The volume per atom of Al4Ag (P-6m2) as a function of biaxial strain in the (11-20) plane

We determine the biaxial strain in the (11-20) plane at which the volume per atom of Al4Ag (P-6m2) reaches 16.05 Å³, within 0.03 Å³, using PBEsol calculations in GPAW 26.7.0. Calculations are available only at -2, -1, 0, +1 and +2 %.

The first run, at -1 %, gives 16.20 Å³. The value so far is too high. Since stretching a crystal usually gives it more volume, the next run used -2 %, which gave 16.04 Å³. The result meets the target of 16.05 Å³ within the tolerance, ending the search after two runs.